The question here is which of 11 crystals of space group I-4m2 has an elastic constant C13 of 152.5 GPa, within 3.0 GPa. We calculate the elastic constant C13 one candidate at a time with LDA in GPAW 26.7.0.

From earlier calculations, we already know the volume per atom of each candidate:

```
candidate   volume per atom (Å³)
Mg2CdS3                    22.45
ScTaO4                     12.66
AlGa2SbP2                  22.38
HfGeO4                     12.03
Al2InAs2P                  23.03
In3SbAs2                   29.21
Al2GaSbAs2                 24.27
Al3SbAs2                   24.28
Al2GaAs2P                  21.57
Al2BAs2P                   18.45
BeCd2Te2S                  25.67
```

To choose the next candidate, we lean on earlier results for crystals of space group I-4m2, which show that those with a larger volume per atom mostly have a lower elastic constant C13.

We start with Al3SbAs2, and its elastic constant C13 comes out as 51.9 GPa.

This is below the target. The next crystal is HfGeO4, whose volume per atom of 12.03 Å³ is smaller. It gives 154.1 GPa.

That matches the target of 152.5 GPa, and we can stop after two runs.